Goal: one of 8 crystals of space group P6_3mc with a band gap of 0.44 eV, within 0.05 eV. Candidates are calculated singly with PBE in FLEUR. For the structures, I used the result of a relaxation with PBEsol done before these runs. Below, each candidate is listed with its mean atomic mass, which I already have.

\begin{tabular}{lr}
\hline
candidate & mean atomic mass (u) \\
\hline
LaAuSn & 151.5 \\
Al2InN3 & 35.1 \\
Al2GaN3 & 27.6 \\
CdHgS2 & 94.3 \\
TaGaC2 & 68.7 \\
LiTlGe & 94.6 \\
BeHgS2 & 68.4 \\
SiGe3 & 61.5 \\
\hline
\end{tabular}

Earlier results for crystals of space group P6_3mc show that those with a higher mean atomic mass mostly have a smaller value of band gap. I use this to choose the next candidate.

First I calculate LiTlGe and get 0.00 eV. Below the target. A crystal with a lower mean atomic mass comes next, TaGaC2 with 68.7 u, giving 0.60 eV. Above the target. A crystal with a higher mean atomic mass comes next, CdHgS2 with 94.3 u, giving 0.23 eV. No untried candidate has a mean atomic mass in the window from 68.7 u to 94.3 u, which is where the results and the search rule point. I therefore end the search after three runs. The nearest value came from TaGaC2: 0.60 eV.